Which of 9 phosphorus-doped crystals that contain selenium has a substitution energy of 0.98 eV, within 0.04 eV? Candidates are calculated one after another with PBE in CP2K.

The table lists the distance to the site's neighbours for each candidate, known from earlier calculations.

```
candidate   crystal structure                                                                defect  mean distance to neighbours (Å)
NiAsSe                  P2_13                                             P-doped, cell of 24 atoms                            2.367
Ge3TeSeS                   Cm                                             P-doped, cell of 24 atoms                            2.524
SnPb3Te3Se             P4/mmm                                             P-doped, cell of 32 atoms                            3.012
TeSe5                      P1                                             P-doped, cell of 30 atoms                            2.315
HgSe                   P3_221                                             P-doped, cell of 24 atoms                            2.469
TaSe2                       –                                      P-doped, sheet, cell of 36 atoms                            2.447
Pb6Te5Se                 C2/m                                             P-doped, cell of 24 atoms                            3.002
Sn3Te2Se                P-3m1  P-doped, −0.75% biaxial strain in the (0001) plane, cell of 24 atoms                            2.915
Pb3SeS2                I4/mmm                                             P-doped, cell of 30 atoms                            2.959
```

Earlier results for phosphorus-doped crystals that contain selenium show that those with a larger distance to the site's neighbours mostly have a higher substitution energy. This guides the choice among the candidates.

Starting with P-doped Ge3TeSeS gives 0.93 eV.

The value is below the target. A candidate with a larger distance to the site's neighbours, P-doped Sn3Te2Se at 2.915 Å, gives 0.95 eV.

Here the crystal that was looked for is found, and no further candidates are needed.